**ZrH2 (I4/mmm) and pressure: a step-by-step search for a wanted c-axis Drude plasma energy**

The task is to find the pressure at which ZrH2 (I4/mmm) has a c-axis Drude plasma energy of 4.208 eV, give or take 0.020 eV. We use PBEsol in Quantum ESPRESSO and try one setting after another. Only 0, 4, 8 and 12 GPa are available as settings for the runs, and any answer must be chosen from among them.

At 0 GPa, the starting point of the search, the result is 3.856 eV.

Since the first run sat at the edge of the available settings and its value was too low, all remaining candidates lie on one side. Of these, 4 GPa comes next, and it gives 3.941 eV.

Since the direction was right but the distance too small, the next run is at 8 GPa, which yields 4.084 eV.

From a linear estimate based on the latest two runs, the target should be reached at about 11.5 GPa. We choose 12 GPa as the nearest setting and obtain 4.202 eV.

This is close enough to 4.208 eV to count as a match, so no further runs are needed. In total we made four runs.